Calculations with PBE in Quantum ESPRESSO 7.5 determine at which strain along [0001] under uniaxial stress the density of Al4CoNiRu2 (R-3m) reaches 6.863 g/cm³ within 0.007 g/cm³. Computations were restricted to 0, +1.2, +2.4 and +3.6 %.

At 0 %, the first run yields 6.992 g/cm³. The current value is too high, and stretching a crystal usually lowers its density. Accordingly, +1.2 % is tried next and yields 6.948 g/cm³. A straight line through the last two runs reaches the target at about +3.5 %. The nearest available setting, +3.6 %, gives 6.859 g/cm³. The target of 6.863 g/cm³ is thus met within tolerance, after three runs.